In this example, the biaxial strain in the (001) plane is sought at which the in-plane stress of TiVW2O8 (Immm) reaches 6.62 GPa, within 1.00 GPa. The question is answered by calculations with PBE in the unnamed code. Calculations can be run only at the following settings: -2.4, -1.2, +1.2 and +2.4 %.

First, the calculation is run at -1.2 %, giving -7.66 GPa. The result obtained so far is too low. This can be corrected by using the fact that more stretching needs more tensile stress. On that basis +2.4 % is chosen, giving 12.47 GPa. From the last two runs, a straight line gives about +1.4 % for the target. The closest available setting, +1.2 %, is chosen, and 6.64 GPa is found. The result is close enough to the target, 6.62 GPa, and no further runs are needed. In total, three runs were made.

All runs described above are listed in the table below, in the order in which they were made.

| strain (%) | in-plane stress (GPa) |
|---|---|
| -1.2 | -7.66 |
| 2.4 | 12.47 |
| 1.2 | 6.64 |